### The mean nearest-neighbour distance of GePb8C7 (P3m1) as a function of the pressure

We want to find the pressure at which the mean nearest-neighbour distance of GePb8C7 (P3m1) reaches 2.3072 Å, within 0.0030 Å. To answer this, we run rev-vdW-DF2 calculations in Quantum ESPRESSO 7.5. Keep in mind that runs are possible at 0, 2, 4 and 6 GPa and at no other settings.

We begin at 6 GPa, which gives 2.2911 Å. We know that pressure usually brings the atoms closer together. With the current value too low, this points to 2 GPa as the next setting, and the run there gives 2.3226 Å. Fitting a straight line to the last two points, we expect the target at roughly 4.0 GPa. The closest available choice, 4 GPa, yields 2.3064 Å. This is within the tolerance, so the search ends here.